Which strain along [0001] under uniaxial stress gives Si3N4 (P6_3/m) a uniaxial stress of −5.4 GPa, within 1.0 GPa? To find out, we ran r2SCAN calculations in the unnamed code at several settings. Only the settings -2, -1, +1 and +2 % were available for the runs.

Starting at +2 %, we obtain 10.0 GPa. Because more stretching needs more tensile stress, a result that is too high tells us which side of the range to try next. We therefore choose +1 % and obtain 5.1 GPa. A straight line through the last two runs reaches the target at about −1.1 %. The nearest available setting is −1 %, which gives −5.4 GPa. Since this matches the target of −5.4 GPa within the tolerance, no further runs are needed.